For Al2Ru (I4/mmm), the change in volume per atom depends on the pressure. This search finds the pressure that gives a change in volume per atom of -3.68 %, within 0.50 %. The calculations are done with TPSS in VASP. The available settings are limited to 5, 10, 15 and 20 GPa.

At 20 GPa, the first run gives -8.82 %.

An extreme setting was used first. Its result is too low. This leaves the settings on one side only. The workflow selects 15 GPa from them and obtains -6.98 %.

A straight line through the last two runs reaches the target at about 6.0 GPa. The nearest available setting is 5 GPa. The run at 5 GPa gives -2.63 %.

Since the target lies between the values at 5 GPa and 15 GPa, the search narrows to that range. The next setting is 10 GPa. It gives -4.93 %.

The target of -3.68 % lies between the results for 5 GPa and 10 GPa. These two settings are neighbours in the available range. Neither result is within the tolerance. The closest is 5 GPa, with -2.63 %. A straight line between the two results reaches the target at about 7.3 GPa.